Target volume per atom of NaHg2 (P6/mmm): determination of the biaxial strain in the (0001) plane

At which biaxial strain in the (0001) plane does the volume per atom of NaHg2 (P6/mmm) reach 26.0 Å³, within 0.1 Å³? Calculations with CHGNet 0.3.0 in the chgnet package answer this. The choice of setting is restricted to -4.5, -3, -1.5 and 0 %.

First run: -3 %, with 25.7 Å³. The value so far is too low. Since stretching a crystal usually gives it more volume, the next setting is -1.5 %, which gives 26.0 Å³. This meets the target within the tolerance, and no further runs are needed.